## Using the strain along [1-100] under uniaxial stress to reach a given band gap for SnNCl (P3m1)

We look for the strain along [1-100] under uniaxial stress that brings the band gap of SnNCl (P3m1) to 0.65 eV, with a tolerance of 0.01 eV, using PBE+D3 calculations in SIESTA 5.4.2. The runs are restricted to -3, -2, -1 and 0 %, and no other settings can be used.

Starting at 0 %, we obtain 0.61 eV. At the extreme setting the value is too low. With no setting further out to try, the search has to continue on the opposite side, and -2 % is the next candidate. Its result is 0.70 eV. From a straight line through the two most recent points, the target lies near -0.9 %. At -1 %, the nearest available setting, the result is 0.65 eV. This result is close enough to the target, so no further runs are needed.